# Control of in-plane stress in MgS (rock salt) by biaxial strain in the (001) plane

For MgS (rock salt), the biaxial strain in the (001) plane is sought at which the in-plane stress equals 1.4 GPa to within 0.3 GPa. Each run uses PBEsol in Quantum ESPRESSO. The available settings are limited to -1.5, -0.75, +0.75 and +1.5 %.

The search begins at +1.5 %, with a result of 2.4 GPa. Given that more stretching needs more tensile stress and that the present value is too high, the next run uses +0.75 %. Its result is 1.2 GPa. This run is within the tolerance, and the search concludes after two runs. Interpolation between the runs places exactly 1.4 GPa at about +0.875 %.